From 9 crystals of space group Cmm2, find one with a band gap of 0.427 eV, to within 0.050 eV. Candidates are calculated singly with PBE in FLEUR MaX-R8.1. Already available for every candidate is its mean atomic mass:

```
candidate   mean atomic mass (u)
Co7Ru                       64.2
MnCo7                       58.4
Si5Ge3                      44.8
Hf2GeSnO8                   56.4
VCu3Se2S2                   58.0
Ni3Pt5                     143.9
SiGeSn2O8                   38.8
Ga2In2AsP3                  67.1
MgCd3Se2S2                  72.9
```

For crystals of space group Cmm2, earlier results suggest that a higher mean atomic mass mostly comes with a smaller band gap. The candidates are picked with this in mind.

Starting with Co7Ru, the result is 0.000 eV.

That is too low, so a crystal with a lower mean atomic mass comes next: Si5Ge3, with a mean atomic mass of 44.8 u. It gives 0.431 eV.

This is the crystal that was looked for, so the search ends here.